The aim is to find the strain along [0001] under uniaxial stress at which Nb3AlPtMo3 (R3) has a density of states near the Fermi level of 1.279 states/eV per atom, to within 0.006 states/eV per atom. Calculations were performed with PBE using SIESTA 5.4.2. The search is restricted to the computed settings, namely -2, -1, 0, +1 and +2 %.

The search begins at 0 %, where the result is 1.236 states/eV per atom. The result lies below the target. To establish the direction, a second calculation is performed at +1 %, which yields 1.264 states/eV per atom.

From the last two points, a linear estimate puts the target at roughly +1.5 %. The nearest setting is +2 %, where the result is 1.283 states/eV per atom. The result is close enough to 1.279 states/eV per atom, so no further runs are needed. The search took three runs.